The target is a mean nearest-neighbour distance of 1.901 Å, within 0.040 Å. There are 10 crystals that contain tin to choose from. Candidates are calculated one by one, using PBE in VASP. No calculation is needed for the mean atomic mass. It is known for every candidate, as listed.

```json
[
  {"candidate": "Ca2SnPbO6", "structure": "Pmm2", "mean atomic mass (u)": 50},
  {"candidate": "NbGaSn2O6", "structure": "P4/mmm", "mean atomic mass (u)": 50},
  {"candidate": "CuSnP2", "structure": "I-42d", "mean atomic mass (u)": 61},
  {"candidate": "GeSn6C9", "structure": "R3m", "mean atomic mass (u)": 56},
  {"candidate": "GeSn4Te4S", "structure": "R3m", "mean atomic mass (u)": 109},
  {"candidate": "NiSnSe", "structure": "P2_13", "mean atomic mass (u)": 85},
  {"candidate": "HfSnS4", "structure": "I-4m2", "mean atomic mass (u)": 71},
  {"candidate": "Mg3Sn2PbSe6", "structure": "C2/m", "mean atomic mass (u)": 83},
  {"candidate": "Ge2SnN4", "structure": "Cc", "mean atomic mass (u)": 46},
  {"candidate": "HfSn3S4O4", "structure": "Cmmm", "mean atomic mass (u)": 61}
]
```

Earlier results for crystals that contain tin show a trend. Those with a higher mean atomic mass mostly have a larger mean nearest-neighbour distance. This guides the choice.

Start with Ca2SnPbO6. The calculation gives 2.112 Å.

That is too high. So the next crystal should have a lower mean atomic mass. The choice is Ge2SnN4, with a mean atomic mass of 46 u. It gives 1.883 Å.

This crystal meets the target of 1.901 Å. The search is complete.